The question is at which isotropic strain the energy above the undeformed crystal of SrTiO3 (cubic perovskite) reaches 9.5 meV/atom, within 3.0 meV/atom. We answer it with PBEsol calculations in the unnamed plane-wave code. For this question, only the settings -3, -2.4, -1.2 and −0.6 % are open to us in the runs.

We start at −0.6 % and obtain 2.2 meV/atom.

Known from physics: the energy rises as the crystal is deformed further. With the current value too low, the search moves to −1.2 % and obtains 9.2 meV/atom.

The result is within the tolerance, which completes the search. In total we made two runs.